Locating the biaxial strain in the (001) plane at which ScAlO3 (C2/m) reaches a set density

Using Quantum ESPRESSO 7.5 with PBE, we vary the biaxial strain in the (001) plane for ScAlO3 (C2/m) until its density comes to 3.772 g/cm³, within 0.006 g/cm³. The available runs cover -2.25, -1.5, -0.75 and 0 % and no other settings.

At 0 %, the first result is 3.737 g/cm³.

The value so far is too low. Since stretching a crystal usually lowers its density, the next run moves to -1.5 %. It gives 3.809 g/cm³.

The straight line through the last two results meets the target at roughly -0.73 %. Running at the nearest setting, -0.75 %, gives 3.771 g/cm³.

This is within the tolerance, so the search stops here.